Calculations with PBEsol in VASP 6.6.1 are used to determine the strain along [1-100] under uniaxial stress at which TiAlWC (P-6m2) reaches a volume per atom of 13.22 Å³, allowing a deviation of 0.01 Å³. Calculations are available only at -1, -0.5, 0, +0.5 and +1 %, so the answer can be given only in terms of these settings.

Starting at -0.5 %, the first run returns 13.18 Å³. The value obtained so far is too low, and since stretching a crystal usually gives it more volume, the next run was placed at +0.5 %, which gave 13.25 Å³. Drawing a straight line through the two most recent runs places the target at roughly +0.07 %, so the next run is made at the nearest available setting, 0 %, and gives 13.21 Å³. This meets the target: at 0 % the value is 13.21 Å³, reached after three runs in total.

The table below summarises these runs, each listed in its place in the sequence of the work.

| strain (%) | volume per atom (Å³) |
|---|---|
| -0.5 | 13.18 |
| 0.5 | 13.25 |
| 0 | 13.21 |